Among 14 crystals of space group R3, we search for one with a band gap of 6.78 eV, within 0.20 eV. Candidates are calculated one at a time with GLLB-SC in GPAW. All structures had been relaxed with r2SCAN before these calculations. Each candidate's mean atomic mass is already available, as listed below.

```
candidate   mean atomic mass (u)
Al2GaInO6                  33.45
Zn2GeSnO6                  41.81
Hf3Si3N8                   52.27
Mg2TiGeO6                  26.51
Sc2GaInSe6                 74.83
ZnCdSi2O6                  33.00
Li2TaNbO6                  38.37
NaLiNb2O6                  31.17
NaTi2BiO6                  42.37
Cd3Se2S                    87.87
Zr3Si3N8                   33.57
MgHf2ZnO6                  54.27
MgCdGeSnO6                 42.40
CsKSnH6O6                  26.18
```

The choice is guided by earlier results for crystals of space group R3: where the mean atomic mass is higher, the band gap is mostly smaller. First, NaLiNb2O6 is calculated: 5.72 eV. The result is too low. Next is CsKSnH6O6, whose mean atomic mass is lower (26.18 u), giving 6.87 eV. This lies within tolerance, so this crystal is the one sought.